### Controlling the density of SiGeO4 (C2) with the biaxial strain in the (001) plane: a worked exercise

The task is to find the biaxial strain in the (001) plane that brings the density of SiGeO4 (C2) to 3.01 g/cm³, within 0.01 g/cm³. Each run is a calculation with PET-MAD-S 1.6 in UPET. Runs are possible only at the settings -3, -2, -1 and 0 %.

Step 1: run at 0 %. The value is 2.96 g/cm³. We have a value that is too low. It is known that stretching a crystal usually lowers its density. That points the search toward −2 %. With −2 % we obtain 3.07 g/cm³.

From the last two points, a straight line predicts the target at roughly −0.9 %. We choose −1 %, which is closest. The result is 3.01 g/cm³. This lies within the tolerance, so we are done.